Target: a shear modulus of 57 GPa, within 3 GPa. Candidates: 13 crystals of space group Cmmm. Each is calculated in turn with PET-OMAD-S, using UPET.

The mean nearest-neighbour distance of each candidate is known from earlier calculations and listed below.

| candidate | mean nearest-neighbour distance (Å) |
|---|---|
| Al4RuOs | 2.59 |
| TaWAs4 | 2.71 |
| ZrNb7N8 | 2.17 |
| TaMo3C4 | 2.18 |
| Ti6TaNbSi8 | 2.58 |
| YScInN3 | 2.25 |
| Si2SnPbO8 | 1.85 |
| Ti2NbRu3 | 2.66 |
| Bi4TeSeO4 | 2.53 |
| TiNb7N8 | 2.15 |
| HfNb7N8 | 2.17 |
| NbMo | 2.76 |
| NbAl | 2.81 |

In earlier results for crystals of space group Cmmm, mean nearest-neighbour distances and shear moduli mostly move in opposite directions. A larger mean nearest-neighbour distance thus suggests a lower shear modulus.

TaWAs4 is calculated first and gives 77 GPa.

To lower the result, the next crystal has a larger mean nearest-neighbour distance: NbAl, 2.81 Å, giving 58 GPa.

With this result the target 57 GPa is met, and this crystal is the answer.